# Screening crystals of space group Pm for one particular effective hole mass

Here are 12 crystals of space group Pm. We want one whose effective hole mass comes to 2.328 mₑ, within 0.080 mₑ. Candidates are calculated one after another with PBEsol in CP2K. These calculations start from structures relaxed with r2SCAN. Earlier calculations already give the band gap of each candidate. The table below lists them.

```
candidate   band gap (eV)
WPbO5                0.89
ZrHfTi2O8            3.09
AlGa2In3P6           1.02
NaCuH2S2             1.43
NaAgH2S2             1.51
WMoSn2O10            1.19
ZnCd3SeS3            0.97
ZrHfGe2O8            3.72
La2Lu2N3F3           1.08
ZnPb3SeS3            0.81
TaNbV2O10            1.67
ZnAl2SnN4            0.95
```

Past calculations on crystals of space group Pm point to a trend. A larger band gap mostly comes with a larger effective hole mass. This guides the choice of candidates.

1. We start with NaAgH2S2. The calculation gives 0.825 mₑ.
2. That is too low, so the next candidate should have a larger band gap. The choice is TaNbV2O10, whose band gap is 1.67 eV. It gives 2.376 mₑ.

That result is close enough to the target of 2.328 mₑ. The search ends with this crystal.